### Screening crystals of space group C2/m for a required net spin moment per atom

Among 14 crystals of space group C2/m, we want the one whose net spin moment per atom lies within 0.05 μB of 0.75 μB. We calculate the net spin moment per atom for one candidate at a time with LDA, using FLEUR MaX-R8.1. Structural relaxation was done separately, with PBEsol, ahead of the calculations reported here.

Previous calculations provide the density of states near the Fermi level for every candidate:

```
candidate	DOS within 0.2 eV of the Fermi level (states/eV per atom)
Co3NiIr2	1.399
CrNiB8	0.455
MnCrB8	0.228
CoCuAu2	1.089
MnCoGe2	0.734
CoNi6	1.369
FeCo2Ni3	1.149
Fe3Ni2Pd	0.974
Co2NiPt3	1.136
CoPd5	1.393
Ni2Cu2Ru	1.541
ZrVCo4Si4	0.615
Ni3Cu4	0.808
AlRuBi2O6	0.421
```

In earlier results for crystals of space group C2/m, candidates with a higher density of states near the Fermi level mostly showed a larger net spin moment per atom. That trend guides the selection here.

Run 1: AlRuBi2O6, giving 0.00 μB.

That is below the target, so the next candidate should have a higher density of states near the Fermi level: CoCuAu2, whose density of states near the Fermi level is 1.089 states/eV per atom. It gives 0.41 μB.

To bring the value up toward the target, we try a higher density of states near the Fermi level. CoNi6, at 1.369 states/eV per atom, gives 0.75 μB.

This crystal falls within the tolerance of the target, so the search ends with it.